The task is to find the pressure that brings the volume per atom of Ti2Ni (Fd-3m) to 13.84 Å³. A deviation of up to 0.03 Å³ is accepted. We use PBEsol in VASP. Only the settings 0, 1.5, 3, 4.5 and 6 GPa are available for runs.

At 4.5 GPa, the first run yields 13.97 Å³. The current result is too high. Because pressure lowers the volume per atom, the search turned to 6 GPa, which gave 13.85 Å³. This is within the tolerance, and the search ends.